**Identifying, among crystals that contain copper, a crystal with a specified volume per atom**

Which of 10 crystals that contain copper has a volume per atom of 11.380 Å³, to within 0.030 Å³? To answer this, the volume per atom is calculated with MEAM in LAMMPS for one candidate at a time.

The mean atomic mass of each candidate, already known, is listed in the following table.

| candidate | mean atomic mass (u) |
|---|---|
| Cu3Pd (P4/mmm) | 74.26 |
| NiCu (Fdd2) | 61.12 |
| Co9Cu5 (P3m1) | 60.58 |
| CoCu (P4/nmm) | 61.24 |
| CoCu3 (Pmmm) | 62.39 |
| Co4Cu3 (P3m1) | 60.91 |
| Cu6Pt (R-3m) | 82.34 |
| Cu5Pd (C2/m) | 70.69 |
| CoCu2 (I4/mmm) | 62.01 |
| CoCu (R-3m) | 61.24 |

For crystals that contain copper, earlier results suggest that a higher mean atomic mass usually accompanies a larger volume per atom, and the candidates are chosen with this in mind. Co4Cu3 is calculated first and gives 11.448 Å³. Since the value exceeds the target, the next candidate should have a lower mean atomic mass. The choice falls on Co9Cu5 (60.58 u), which gives 11.399 Å³. The result matches the target of 11.380 Å³, so this crystal is the one sought.